One at a time, 10 crystals that contain oxygen are examined with PET-OMat-S in UPET to find a crystal whose density comes to 4.934 g/cm³, within 0.100 g/cm³.

The mean atomic mass is already known for each candidate and is listed in the following table.

```
candidate  structure  mean atomic mass (u)
LaTi2TaO8      I-4m2                  45.3
MgCoO2          P3m1                  28.8
FeNi2SbO6         R3                  39.1
HfVO4       P2_12_12                  48.9
MgPd4O8         R-3m                  44.5
MgHf2O5         Cmcm                  57.7
Al2GaInO6      P-6m2                  33.5
Ge2PNO            Cc                  41.2
Li2WSnO6          R3                  41.2
CsAlC2O6         R-3                  28.0
```

In crystals that contain oxygen, as earlier calculations show, a higher mean atomic mass mostly coincides with a higher density. The search takes this tendency as its guide.

For Li2WSnO6, the first crystal examined, the result is 6.306 g/cm³.

Since the value is too high, the next candidate should have a lower mean atomic mass. MgCoO2, with 28.8 u, gives 3.904 g/cm³.

The target should lie near a mean atomic mass of 34.1 u, by a straight line through the last two results. Al2GaInO6 has 33.5 u, the nearest value left. The calculation gives 4.947 g/cm³.

This crystal is therefore the one sought, and the search ends here.